Which biaxial strain in the (010) plane gives Sc2AlGaSiO8 (Cm) a band gap of 3.36 eV, to within 0.02 eV? PBEsol runs in VASP 6.6.1 settle this. Only the settings -1, 0, +1 and +2 % are available for runs.

Starting at 0 %, the result is 3.57 eV. The result exceeds the target. A second run, at +1 %, shows the direction and gives 3.47 eV. A straight line through the last two runs reaches the target at about +2.1 %. The nearest available setting is +2 %, which gives 3.36 eV. That is within the tolerance. The search stops here, after three runs.